The question was at which biaxial strain in the (0001) plane the mean nearest-neighbour distance of NbSe2 (R3m) reaches 2.586 Å, to within 0.002 Å. I've tried to answer it with PBE+D3(BJ) calculations in GPAW 26.7.0. We can run at -4.5, -3, -1.5 and 0 %, but not at anything in between or beyond those.

I started at −4.5 %, which gave 2.563 Å. Because stretching a crystal usually moves its atoms apart, a value that is too low tells you which side of the range to search. I therefore went to −3 % and got 2.571 Å. A straight line through the last two runs reaches the target at about −0.2 %. The nearest available setting is 0 %, which gave 2.590 Å. The results at −3 % and 0 % bracket the target, so I went to −1.5 %, between them, and obtained 2.580 Å. So the search ends without a match. The target, 2.586 Å, falls between the results for the neighbouring settings −1.5 % and 0 %, and neither is within the tolerance. The closest result is 2.590 Å, for 0 %. On a straight line between the two, the target would be met at about −0.6 %.